Calculations with MS-PBEl, carried out in VASP, are used to find the share of Hf replaced by Li at which HfN (rock salt) has a density of states near the Fermi level of 0.115 states/eV per atom, to within 0.009 states/eV per atom. At settings other than 0, 6.25, 12.5 and 25 %, no runs could be done.

The search begins at 0 %, where the result is 0.293 states/eV per atom.

Since the search began at an end of the range and the result there is too high, only one side of the range is left to examine. The calculation at 6.25 % gives 0.278 states/eV per atom.

The change was in the right direction but insufficient, so the setting is moved further to 12.5 %. This gives 0.208 states/eV per atom.

Drawing a straight line through the two most recent results gives an estimate of about 20.8 %. At the nearest available setting, 25 %, the value is 0.116 states/eV per atom.

This result is close enough to the target of 0.115 states/eV per atom, so the search stops here, after four runs in total.

The runs are summarized below in the order in which they were performed.

```
share replaced (%)  DOS within 0.4 eV of the Fermi level (states/eV per atom)
0                                                                       0.293
6.25                                                                    0.278
12.5                                                                    0.208
25                                                                      0.116
```